The search covers 13 crystals of space group P3m1 for a band gap of 0.93 eV, within 0.06 eV. Each candidate is run separately with LDA in GPAW 26.7.0. From earlier calculations, the candidates have the following formation energies:

| candidate | formation energy (eV/atom) |
|---|---|
| SiGe11 | 0.005 |
| Mg3SeS2 | -1.417 |
| YScAlN3 | -1.839 |
| Hf2NbMoN4 | -1.389 |
| Cd5HgTe6 | -0.329 |
| AlGaInAs3 | -0.311 |
| MgZnCd2Se4 | -0.729 |
| Al2GaAs3 | -0.415 |
| Ge2PbC3 | 0.928 |
| HfSi3Ge2C2 | 0.085 |
| CoPtIr | 0.046 |
| AlBBiAs | 0.292 |
| Mg4TeSeS2 | -1.247 |

For crystals of space group P3m1, earlier results suggest that the band gap is mostly smaller where the formation energy is higher, so the choice follows the formation energy. Cd5HgTe6 comes first. Its band gap is 0.28 eV. Since the result falls short of the target, the next candidate is chosen with a lower formation energy. This is MgZnCd2Se4, with a formation energy of -0.729 eV/atom, and its calculation yields 0.92 eV. This is the crystal that was wanted, and the search ends.